Screening crystals of space group F-43m by shear modulus

Which of 15 crystals of space group F-43m has a shear modulus of 32.8 GPa, within 4.0 GPa? We calculate the shear modulus for one candidate at a time, with LDA in GPAW.

Earlier calculations give the mean nearest-neighbour distance of each candidate. The table lists them.

| candidate | mean nearest-neighbour distance (Å) |
|---|---|
| MgCuPdSn | 2.72 |
| TaNbW2 | 2.75 |
| TaMnAlIr | 2.60 |
| LiAgPtSn | 2.74 |
| Li2AgPb | 2.83 |
| BaSrZrSnO6 | 2.20 |
| Li2InAg | 2.76 |
| LiZnPtSn | 2.70 |
| TiSiO4 | 1.65 |
| LiMgRhSn | 2.72 |
| Li2InAu | 2.75 |
| TaRuW2 | 2.70 |
| Fe2CoGe | 2.41 |
| MgAgPdSn | 2.80 |
| TaRuWMo | 2.70 |

Earlier results for crystals of space group F-43m show that those with a larger mean nearest-neighbour distance mostly have a lower shear modulus. We use this to guide the choice. The first candidate is LiAgPtSn. Its shear modulus comes out as 18.8 GPa. Below the target. Next comes TaMnAlIr, with a smaller mean nearest-neighbour distance of 2.60 Å. It gives 129.6 GPa. Above the target. Next comes MgCuPdSn, with a larger mean nearest-neighbour distance of 2.72 Å. It gives 31.7 GPa. This is the crystal we are looking for, so the search ends.